# Band gap of ZrSi2GeO8 (I-4) as a function of biaxial strain in the (001) plane

We want the biaxial strain in the (001) plane that brings the band gap of ZrSi2GeO8 (I-4) to 2.10 eV. A deviation of up to 0.02 eV is accepted. The runs use AM05, in Quantum ESPRESSO 7.5. Before these calculations, each crystal structure had been relaxed with PBEsol. The available settings are -0.75, 0, +0.75 and +1.5 %. No others can be run.

To begin, we take 0 %. This yields 2.40 eV.

That is too high. One run cannot show which way to go, so we try a second setting, at +1.5 %. It gives 2.10 eV.

The target is met, so the search finishes.